Search across 9 crystals that contain zirconium. Target effective electron mass: 0.74 mₑ ± 0.01 mₑ. Each candidate is run with PBE+D3(BJ) in the unnamed plane-wave code.

Band gap of the candidates, from earlier calculations:

| candidate | band gap (eV) |
|---|---|
| Zr4Se3S5 (Pm) | 0.39 |
| ZrPtSe2S2 (Pm) | 0.34 |
| ZrCdBr2O2 (P4mm) | 1.44 |
| ZrHf3Se3S5 (Cm) | 0.41 |
| Zr3Hf4TiS16 (P-3m1) | 0.41 |
| ZrHfSn2S8 (Pm) | 0.84 |
| ZrHf2SnO8 (I-42m) | 3.68 |
| NaZr2HO5 (Cm) | 2.84 |
| Zr2Cd2P3Cl3 (C2/m) | 0.80 |

Earlier results on crystals that contain zirconium show a trend: where band gap is larger, effective electron mass is mostly larger. Candidates are chosen with this in mind.

The first crystal calculated is Zr4Se3S5, with an effective electron mass of 0.58 mₑ. This lies below the target. A crystal with a larger band gap is tried next: ZrHfSn2S8, at 0.84 eV. The result is 0.74 mₑ. Match found after two runs: this is the crystal that was sought.